Among 14 crystals that contain titanium, one with a quasiparticle mass enhancement of 1.236 is sought, within 0.030. The candidates are calculated one by one with PBEsol+DMFT in w2dynamics. The crystal structures were relaxed with r2SCAN before these calculations. The DMFT results are for the paramagnetic state at 600 K.

Previously calculated values of the maximum lasting d-shell moment are shown below. Each row is one candidate.

```
candidate    structure  max. lasting moment of a d shell (μB)
ZrTiSi4           Amm2                                  0.082
Ti2Co3Pt2Ir       C2/m                                  0.534
Ti2GeC        P6_3/mmc                                  0.047
Ti2N         CdI2 type                                  0.145
TiTaPb2O6       P4/mmm                                  0.269
TiTa2SiC4         P3m1                                  0.091
TiTaMo4           Cmmm                                  0.093
Ti2O         CdI2 type                                  0.034
TiRuO4          P2_1/c                                  1.198
TiN           P6_3/mmc                                  0.070
Ti2WMoSi4         Pmm2                                  0.116
Sc2TiN3          P-3m1                                  0.089
LaTiO3            Pnma                                  0.418
Ti2N             P-31m                                  0.131
```

Among crystals that contain titanium, a larger maximum lasting d-shell moment usually goes with a larger quasiparticle mass enhancement. The search uses this to pick the next candidate. For LaTiO3, the first candidate, the quasiparticle mass enhancement is 1.791. The value exceeds the target. The search moves to a smaller maximum lasting d-shell moment. Ti2O has 0.034 μB and gives 1.220. This matches the target of 1.236 within the tolerance. The search ends with this crystal.